Matching a target minimum direct gap within crystals that contain beryllium

Which of 10 crystals that contain beryllium reaches a minimum direct gap of 5.1 eV? A deviation of up to 0.2 eV is accepted. The candidates are calculated one after the other, using PBE in FLEUR. The geometries come from a prior relaxation with PBEsol.

For each candidate, the mean atomic mass is already known. It is given below.

```
candidate    structure  mean atomic mass (u)
ZnBeS2           P-4m2                    35
BeS           wurtzite                    21
Zn6BeHgS8         P3m1                    54
BeSe          wurtzite                    44
BeO        zinc blende                    13
BeS        zinc blende                    21
Zn3BeO4          I-42m                    34
BeO           wurtzite                    13
BeTe          wurtzite                    68
Zn2BeSeS2         P3m1                    47
```

The choice of candidates relies on earlier results for crystals that contain beryllium. There, the minimum direct gap mostly falls as the mean atomic mass rises. Those with a higher mean atomic mass mostly have a smaller minimum direct gap.

1. First, Zn6BeHgS8 is tried. Its minimum direct gap is 1.3 eV.
2. The last result is too low. A crystal with a lower mean atomic mass is next. This is BeS (wurtzite), with a mean atomic mass of 21 u. It gives 5.1 eV.

This crystal is the one sought. The search ends after two runs.